Density of Tl (hcp) as a function of pressure

At which pressure does the density of Tl (hcp) come to 11.478 g/cm³, within 0.070 g/cm³? I used PBE calculations in GPAW 26.7.0 to find out. My runs can be set up at 0, 1.5, 3 and 4.5 GPa and nowhere else.

My first run was at 3 GPa, and the result is 11.910 g/cm³.

So far the value is too high. Since pressure raises the density, I moved to 1.5 GPa, which gives 11.453 g/cm³. This is within the tolerance, so I ended the search here.